We search for the share of Si replaced by Ga that brings the lattice parameter b of PtSi (Pnma) to 3.6065 Å within 0.0004 Å, using PET-OMAD-S in UPET. Runs are available at 0, 6.25, 12.5 and 25 % and at no other setting.

The search begins at 25 %, which gives 3.5964 Å. With the first run at an end setting already too low, the search continues in the one direction left open. It tries 12.5 % and obtains 3.6043 Å. From the last two runs, a linear estimate puts the target at about 9.0 %. The run at 6.25 %, the nearest available setting, returns 3.6065 Å. The result lies within the tolerance, which ends the search after three runs.